Calculations with LDA in SIESTA 5.4.2 were made, one candidate at a time, to find which of 13 crystals of space group Pm reached a minimum direct gap of 3.08 eV, within 0.10 eV. These calculations were based on structures that had earlier been relaxed with PBEsol.

Each candidate's mean atomic mass was available in advance and is shown in the table below.

| candidate | mean atomic mass (u) |
|---|---|
| YSc4InN6 | 38.97 |
| Si2PbN4 | 45.63 |
| Si2Ge3SnN8 | 36.06 |
| Al5GaSb6 | 77.93 |
| ZrSi2N4 | 29.06 |
| GaIn3N4 | 58.78 |
| AlB3N4 | 14.43 |
| ScAlIn2N4 | 44.70 |
| Ga6SbAsP4 | 61.58 |
| Ti3GeO8 | 28.69 |
| Al7InN8 | 25.98 |
| Al7BN8 | 19.48 |
| HfSi2Ge3N8 | 40.33 |

Earlier results for crystals of space group Pm showed that those with a higher mean atomic mass mostly had a smaller minimum direct gap, and this guided the choice of candidates. For the first candidate, Al7BN8, the calculation gave a minimum direct gap of 4.50 eV. To bring the value down, the search moved to a higher mean atomic mass: YSc4InN6, with 38.97 u, gave 0.41 eV. From the last two results, a straight line suggested a mean atomic mass of about 26.25 u. Among those left, Al7InN8 was nearest at 25.98 u, and its result was 3.02 eV. It was thus the crystal the search had aimed at, and no further candidates were examined.